We now use VASP and rev-vdW-DF2 to find out at what pressure the lattice parameter c of ReCl6 (R-3) comes to 15.5756 Å, allowing a tolerance of 0.0400 Å. You cannot pick any setting you like, though. A run can be carried out at 0, 2, 4 and 6 GPa only.

The first run, at 0 GPa, gives 16.2396 Å. So far the value is too high. Since pressure usually shortens the lattice parameters, the next setting to try is 2 GPa, which gives 15.8190 Å.

A straight line through the last two runs reaches the target at about 3.2 GPa. The nearest setting available is 4 GPa, which gives 15.5713 Å. This is within the tolerance, so we can stop. At 4 GPa we have 15.5713 Å, after three runs in total.